There are 12 crystals of space group P2/m to choose from. The aim is a volume per atom of 17.3 Å³, within 0.3 Å³. Candidates are calculated one after the other with PBE in VASP. For every candidate, the mean atomic mass is already known. The table lists it.

```
candidate	mean atomic mass (u)
FeNi	57.3
Al2NiAg	55.1
In6Co2CuAu3	121.8
ZnCd5O6	60.3
Co3NiSb2As6	77.4
VRe2As6	97.0
CaAl2C2	23.6
Ti3NbO8	30.4
NiMo	77.3
GaAl3As4	56.3
TiTa5Ru6	129.9
Ni3CuAg3AuSn4	102.9
```

Among crystals of space group P2/m, a higher mean atomic mass mostly goes with a larger volume per atom. We use this to guide the search. The starting candidate is NiMo. The value obtained is 13.3 Å³. This is too low. The next candidate should have a higher mean atomic mass. We take In6Co2CuAu3, with a mean atomic mass of 121.8 u. It gives 20.8 Å³. Drawing a straight line through the last two points, we expect the target at a mean atomic mass of roughly 101.0 u. We take Ni3CuAg3AuSn4 (102.9 u), the nearest remaining. The result is 18.0 Å³. A linear estimate from the last two results points to a mean atomic mass near 98.2 u. The closest candidate left is VRe2As6, with 97.0 u. Its value is 18.0 Å³. This is too high. The next candidate should have a lower mean atomic mass. We take Co3NiSb2As6, with a mean atomic mass of 77.4 u. It gives 17.2 Å³. The search is complete after five runs. This is the crystal sought.